Using vdW-DF-C09 in SIESTA, the band gap is calculated for candidates from 9 crystals that contain gallium in turn until one lies within 0.1 eV of 0.8 eV. The crystal structures were relaxed with PBEsol before these calculations.

Known values of mean atomic mass for all candidates are listed here.

| candidate | structure | mean atomic mass (u) |
|---|---|---|
| Al5GaN6 | P31m | 24 |
| Al5GaP6 | P31m | 33 |
| YScGaAu | P-43m | 100 |
| Al5GaSb6 | P31m | 78 |
| Ga5In3N8 | Pm | 50 |
| Al5GaAs6 | P31m | 55 |
| GaAlAs2 | Pmc2_1 | 62 |
| GaIn2P3 | Cmcm | 65 |
| AlGaCu2O4 | P-3m1 | 36 |

The candidates are crystals that contain gallium. For such crystals that contain gallium, earlier results link a higher mean atomic mass with a smaller band gap in most cases. The choice relies on this link.

Starting with Al5GaP6, the result is 1.6 eV.

To bring the value down, Ga5In3N8 is calculated next, with a higher mean atomic mass of 50 u. It yields 0.8 eV.

This is within the tolerance. The search ends after two runs with this crystal.